Problem: 11 films with (0001) faces are candidates for a work function of 4.11 eV, within 0.06 eV. We calculate them one by one with r2SCAN in VASP 6.6.1.

Start from mean nearest-neighbour distance, known for each candidate from earlier calculations.

| candidate | crystal structure | film | mean nearest-neighbour distance (Å) |
|---|---|---|---|
| ScSn3(0001) | P6_3/mmc | 8.4 Å | 3.058 |
| Mg2PtSn(0001) | P6_3/mmc | 16.9 Å | 2.711 |
| ScCd3(0001) | P6_3/mmc | 9.6 Å | 3.022 |
| HfTi3(0001) | P6_3/mmc | 4.7 Å | 2.684 |
| LuAl3(0001) | P6_3/mmc | 9.2 Å | 2.821 |
| Li3Ga2(0001) | R-3m | 9.2 Å | 2.571 |
| B(0001) | R-3m | 8.3 Å | 1.714 |
| Zr3Al(0001) | P6_3/mmc | 5.0 Å | 2.929 |
| La(0001) | hcp | 14.9 Å | 3.685 |
| Ga(0001) | R-3m | 18.4 Å | 2.584 |
| Ti3Sn(0001) | P6_3/mmc | 7.0 Å | 2.869 |

Earlier results for films with (0001) faces show mean nearest-neighbour distance and work function mostly moving in opposite directions: a larger mean nearest-neighbour distance, a smaller work function. The next candidate is chosen accordingly.

We start with Ga(0001): 4.61 eV. To bring the value down, we choose a larger mean nearest-neighbour distance. Zr3Al(0001) has 2.929 Å and gives 4.08 eV. This is the crystal sought, found after two runs.